Finding the strain along [001] under uniaxial stress that gives ZrTiO4 (Pmmm) a set mean nearest-neighbour distance

The question is which strain along [001] under uniaxial stress brings the mean nearest-neighbour distance of ZrTiO4 (Pmmm) to 2.0095 Å, within 0.0006 Å. Each run uses rigid-ion Morse in LAMMPS. The search is limited to runs at -1, 0, +1 and +2 %.

Run one: 0 %, with 2.0047 Å.

The value so far is too low. Since stretching a crystal usually moves its atoms apart, the next run uses +2 %, which gives 2.0108 Å.

The target lies between the results at 0 % and +2 %, so +1 % is next. It gives 2.0078 Å.

No setting meets the target of 2.0095 Å. It lies between the results of the neighbouring settings +1 % and +2 %, but neither is within tolerance. The closest is +2 %, at 2.0108 Å. A straight line between the two results reaches the target at about +1.6 %.